PBEsol calculations in VASP are run one candidate at a time to find which of 8 crystals of space group Imm2 that contain nitrogen has a formation energy of -0.5682 eV/atom, within 0.0400 eV/atom.

Earlier calculations give the volume per atom for each candidate, as listed below.

```
candidate	volume per atom (Å³)
ScAlGaN3	9.72
Al2Ga3Sb4N	24.11
Zr3Sn3N8	13.40
In3P2N	21.62
AlIn2N3	13.61
Ga5P4N	18.06
ZrNbCrN3	10.35
In5AsP3N	23.57
```

In earlier results for crystals of space group Imm2 that contain nitrogen, crystals with a larger volume per atom mostly show a higher formation energy, and the candidates are chosen accordingly.

First, ZrNbCrN3 is calculated, giving -1.2085 eV/atom.

Since the result is too low, Ga5P4N is chosen for its larger volume per atom (18.06 Å³). It gives -0.3495 eV/atom.

Since the result is too high, AlIn2N3 is chosen for its smaller volume per atom (13.61 Å³). It gives -0.4822 eV/atom.

Zr3Sn3N8 follows, as its volume per atom of 13.40 Å³ is smaller and the last result was too high. The result is -0.7388 eV/atom.

The search ends without a match. Based on the results so far and the rule guiding the search, the wanted crystal should have a volume per atom between 13.40 Å³ and 13.61 Å³, but none of the untried candidates falls in that range. The closest result was that of AlIn2N3, at -0.4822 eV/atom.